**Adjusting share of Si replaced by Sb to set the lattice parameter a of Si2GeN4 (Pm)**

The question is at which share of Si replaced by Sb the lattice parameter a of Si2GeN4 (Pm) equals 7.8271 Å, to within 0.0100 Å. It is answered by PBE calculations carried out in Quantum ESPRESSO 7.5. Runs are available only at the following settings: 0, 8.33, 12.5 and 25 %.

Starting at 12.5 %, the result is 7.8770 Å.

Since the value exceeds the target and a single point gives no slope, a run at 0 % follows. Result: 7.7897 Å.

A straight line through the two most recent results crosses the target at approximately 5.4 %. Calculated at 8.33 %: 7.8551 Å.

Since the target of 7.8271 Å lies between the results for the adjacent settings 0 % and 8.33 %, and neither is within the tolerance, the search stops here. Best result: 8.33 %, with 7.8551 Å. The straight line joining both results crosses the target at roughly 4.8 %.